Calculations with PBEsol in GPAW are used to find the biaxial strain in the (001) plane for which Ge2SiN4 (Cc) attains a band gap of 2.621 eV, to within 0.009 eV. The settings considered here are restricted to -1.5, -1, -0.5 and 0 %.

At 0 %, a value of 2.486 eV is obtained. The first calculation used the setting at one end of the range and gave a value below the target. The search was accordingly restricted to the remaining side, where -0.5 % yielded 2.565 eV. A straight line through the last two runs reaches the target at about -0.85 %. The nearest available setting, -1 %, gives 2.620 eV. This lies within the tolerance, and the search was concluded after three runs.

In the table below, the runs are reproduced in the order in which they were made.

```
strain (%)  band gap (eV)
0                   2.486
-0.5                2.565
-1                  2.620
```